**Search among crystals of space group P-4m2 that contain nitrogen for a crystal with a given formation energy**

This search looked for a crystal among 10 crystals of space group P-4m2 that contain nitrogen whose formation energy was -0.725 eV/atom to within 0.040 eV/atom. Each candidate was calculated separately with MACE-MPA-0+D3(BJ) in MACE. Values of mean nearest-neighbour distance for each candidate, taken from earlier calculations, were as follows.

| candidate | mean nearest-neighbour distance (Å) |
|---|---|
| GaAlN2 | 1.9072 |
| RbTiCuN2 | 2.1917 |
| AlBN2 | 1.6873 |
| KTiCuN2 | 2.1654 |
| InAlN2 | 1.9676 |
| YScN2 | 2.1603 |
| YInN2 | 2.2224 |
| In2PN | 2.2839 |
| ScAlN2 | 1.9639 |
| NaTiCuN2 | 2.1132 |

Candidates were picked using a trend seen in earlier results for crystals of space group P-4m2 that contain nitrogen, where those with a larger mean nearest-neighbour distance mostly showed a higher formation energy. The first candidate was In2PN, with a formation energy of 0.003 eV/atom. Since the last result exceeded the target, InAlN2 was tried next, as its mean nearest-neighbour distance of 1.9676 Å was smaller. It gave -0.745 eV/atom. Its result lay close enough to the target of -0.725 eV/atom, so this was the crystal that was looked for.